It is asked which of 12 crystals that contain arsenic has a Fermi velocity of 9.777 ×10⁵ m/s, within 0.300 ×10⁵ m/s. The Fermi velocity is calculated with PBE in SIESTA for one candidate at a time.

The mean nearest-neighbour distance of each candidate is known from earlier calculations and is listed in the table below.

```
candidate,structure,mean nearest-neighbour distance (Å)
MoAs,I4_1md,2.5750
ZnSiAsP,R3m,2.3671
Hg2AsF,P-6m2,2.6372
MgRuAs2,R3m,2.4408
NiAgAsCl,R3m,2.4534
GaAs,NiAs type,2.7252
AgAs2,I4/mmm,2.8551
Zn2AsBr,R-3m,2.6671
AlPbAsSe,P4/mmm,2.8988
NiSnAs2,R3m,2.4304
GaInAs2,R-3m,2.7729
FeSiAs,half-Heusler,2.4213
```

In earlier results for crystals that contain arsenic, the Fermi velocity mostly rises with the mean nearest-neighbour distance, a larger mean nearest-neighbour distance going with a higher Fermi velocity. This trend guides the selection. The search begins with NiAgAsCl, and its Fermi velocity is found to be 3.237 ×10⁵ m/s. To raise the result, a crystal with a larger mean nearest-neighbour distance is required, and AlPbAsSe, with 2.8988 Å, is selected. It gives 9.773 ×10⁵ m/s. The result lies within the tolerance of the target, so this is the crystal that was looked for, and the search is concluded after two runs.